### Biaxial strain in the (001) plane required for a target effective electron mass in NbVO5 (Cm)

The question here is at which biaxial strain in the (001) plane the effective electron mass of NbVO5 (Cm) reaches 1.42 mₑ, within 0.03 mₑ. Calculations with PBEsol in the unnamed code are used to answer it. The available settings are limited to -1.5, 0, +1.5 and +3 %, and no runs are possible between or beyond them.

At 0 %, the first calculation gives 1.28 mₑ.

The value is too low, and a single run does not indicate the direction. A second run at +1.5 % therefore follows, and it gives 1.11 mₑ.

A linear estimate from the last two runs puts the target at about −1.2 %. We run the nearest available setting, −1.5 %, and get 1.43 mₑ.

This is within the tolerance, so the search ends here after three runs.

The runs discussed so far are summarized below, in the sequence in which they were performed.

```
strain (%)  electron mass (mₑ)
0                         1.28
1.5                       1.11
−1.5                      1.43
```